Which of 11 crystals that contain silicon has a band gap of 1.42 eV, within 0.20 eV, was determined by calculating the band gap of the candidates one by one with PBEsol in Quantum ESPRESSO. Earlier calculations provide the volume per atom for every candidate. These values are given below.

| candidate | volume per atom (Å³) |
|---|---|
| Ti3NbSi3Ge (Pm) | 14.8 |
| Zr2TiSiO8 (C2/m) | 10.9 |
| BaSrSi4 (C222_1) | 23.7 |
| ZnSiN2 (R-3m) | 8.5 |
| Li4ZrTiSi2O10 (P4mm) | 10.5 |
| ZrHfSi2O8 (I-4) | 9.7 |
| BaAl2Si2O8 (P-3) | 14.6 |
| HfCu2Si2 (I4/mmm) | 13.8 |
| Si3GeC4 (Cm) | 10.7 |
| Mn2ReSi (Heusler) | 11.6 |
| VSiGe (P4mm) | 13.4 |

Earlier results for crystals that contain silicon show that those with a larger volume per atom mostly have a smaller band gap. This trend was used to guide the choice of candidates.

Initially, BaSrSi4 was calculated, and its band gap was found to be 0.00 eV. A crystal with a smaller volume per atom was required, since the result was too low. For Ti3NbSi3Ge, with 14.8 Å³, the calculation yielded 0.00 eV. The result lay below the target. Accordingly, a candidate with a smaller volume per atom was selected, namely Mn2ReSi (11.6 Å³), which gave 0.00 eV. As the value was too low, ZrHfSi2O8 was taken next because of its smaller volume per atom of 9.7 Å³. A value of 4.35 eV was obtained. A straight line through the last two results put the target at a volume per atom of about 11.0 Å³. Of the candidates left, Zr2TiSiO8 came nearest, at 10.9 Å³, and gave 1.52 eV. This crystal is therefore the one that was sought, and the search was ended.